To find the share of Se replaced by Te at which ZnIn2Se4 (I-42m) has a formation energy of −0.409 eV/atom (within 0.010 eV/atom), I did a series of PBE+D3(BJ) runs with SIESTA 5.4.2. We can run at 0, 25, 50, 75 and 100 %, but not at anything in between or beyond those.

Starting at 100 %, I obtained −0.281 eV/atom. The first run used a setting at one end of the range, and its result was too high. That leaves only the settings on one side, so I tried 75 % next, which gave −0.346 eV/atom. Drawing a straight line through the last two results gives about 51 % for the target. The closest setting I could use was 50 %, and there the result was −0.415 eV/atom. That falls within the tolerance, so no further runs were needed.